Using VASP 6.6.1 with mBJ, candidates among 11 crystals that contain nitrogen are calculated one by one until one has an effective hole mass of 0.817 mₑ, within 0.020 mₑ. Before these calculations, all structures had been relaxed using PBEsol. Listed here: band gap for every candidate, taken from earlier calculations.

| candidate | structure | band gap (eV) |
|---|---|---|
| AlIn2N3 | Cm | 1.60 |
| AlGa2N3 | P6_3mc | 3.64 |
| GaInP2N4O2 | P1 | 4.09 |
| Sc4Al3GaN8 | Pm | 1.65 |
| B8P7N | P3m1 | 1.48 |
| InBN2 | P3m1 | 1.53 |
| YAlInN3 | P3m1 | 2.51 |
| Sc5AlGaN7 | Cm | 1.40 |
| MgGeN2 | R-3m | 3.75 |
| AlBN2 | P3m1 | 5.66 |
| YSc2Ga2N5 | R-3m | 1.93 |

For crystals that contain nitrogen, earlier results link a larger band gap with a larger effective hole mass in most cases. Candidates are picked with this in mind.

Run 1 is GaInP2N4O2. Result: 2.286 mₑ.

To bring the value down, Sc5AlGaN7 is chosen (band gap 1.40 eV, smaller). Result: 0.576 mₑ.

By a straight-line estimate the target lies at a band gap of about 1.78 eV. Next is Sc4Al3GaN8 (1.65 eV), the closest left: 0.449 mₑ.

The rule of thumb fails for Sc4Al3GaN8: its result lies further off. The band gap is only a rough guide. To bring the value up, YSc2Ga2N5 is chosen (band gap 1.93 eV, larger). Result: 0.830 mₑ.

Match found. The search ends with this crystal.